Here we search for the biaxial strain in the (100) plane that brings the density of AlCuSe2 (I-42d) to 4.67 g/cm³ within 0.01 g/cm³, using SevenNet-0 in SevenNet. Our choice is restricted to -2, -1, 0, +1 and +2 %, because these are the only settings at which a run can be done.

We begin with -2 %, which gives 4.71 g/cm³.

The value so far is too high. Since stretching a crystal usually lowers its density, the next run uses -1 %, which gives 4.67 g/cm³.

Since this lies within the tolerance, we stop here.